## Finding the biaxial strain in the (10-10) plane for a target volume per atom in Rh2O3 (R-3c)

The goal is a volume per atom of 10.698 Å³ for Rh2O3 (R-3c), within 0.020 Å³. The setting varied is the biaxial strain in the (10-10) plane. Calculations use MACE-MPA-0+D3(BJ) in MACE. Calculations are restricted to the settings -1.5, -0.75, 0, +0.75 and +1.5 %.

The first run is at 0 %. It gives 10.742 Å³.

The value so far is too high. Since stretching a crystal usually gives it more volume, the next setting is taken from the side this points to. That setting is -0.75 %. It gives 10.663 Å³.

The search ends without a match. The settings -0.75 % and 0 % are adjacent, and their results bracket the target of 10.698 Å³. Neither is close enough. The nearest result is 10.663 Å³, from -0.75 %. Interpolating linearly between them gives about -0.42 %.